Selection of a crystal of prescribed bulk modulus from crystals that contain bromine

Objective: one of 8 crystals that contain bromine with a bulk modulus of 14 GPa, to within 1 GPa. Method: PET-OMAD-S in UPET, one candidate per run.

From earlier calculations, the candidates have the following formation energies:

| candidate | formation energy (eV/atom) |
|---|---|
| CsPbBrCl2 (P4/mmm) | −1.49 |
| Mg4IBr7 (Cm) | −1.52 |
| CsRbZrI3Br3 (C2) | −1.59 |
| CuBr (zinc blende) | −0.31 |
| BaSr3Br2N2 (Pm) | −1.39 |
| Zn2CdHgP2BrCl (Cm) | −0.40 |
| Sr4IBr7 (Cm) | −2.19 |
| K5Br2Cl3 (R-3m) | −1.93 |

For crystals that contain bromine, a higher bulk modulus is mostly found together with a higher formation energy, according to earlier results. Candidates are chosen accordingly. Starting with K5Br2Cl3, the bulk modulus is 18 GPa. The next candidate, Sr4IBr7, has a lower formation energy of −2.19 eV/atom, chosen because the last result was too high. Its result is 14 GPa. This crystal meets the criterion. The search ends after two runs.